## A screen of crystals of space group I4_1md for a chosen Debye temperature

To find a crystal with a Debye temperature of 529 K (tolerance 20 K) among 13 crystals of space group I4_1md, we calculated candidates individually with PBEsol in VASP 6.6.1.

Values of the mean nearest-neighbour distance from earlier calculations are available for all candidates and are collected in the table below.

```
candidate  mean nearest-neighbour distance (Å)
Ga2TeS2                                 2.3438
WP                                      2.4473
NbN                                     2.2053
SiGeO4                                  1.7906
TaN                                     2.2074
LaAlGe                                  2.7254
TiMoN                                   2.0424
WAs                                     2.5457
BaAlGe                                  2.8332
BaPdTe                                  2.9439
HfTiO4                                  1.9646
SrPdTe                                  2.8729
NbS                                     2.4897
```

Among crystals of space group I4_1md, a larger mean nearest-neighbour distance has mostly gone with a lower Debye temperature in earlier results. The search was guided by this relation.

With SiGeO4 as the first candidate, the Debye temperature is 894 K. Being too high, the value calls for a larger mean nearest-neighbour distance. For Ga2TeS2, with 2.3438 Å, the result is 240 K. From the last two results, a straight line meets the target at a mean nearest-neighbour distance of roughly 2.0993 Å. Among those left, TiMoN is nearest with 2.0424 Å, and its result is 517 K. Since its value matches the target of 529 K within the tolerance, this crystal is the one that was looked for.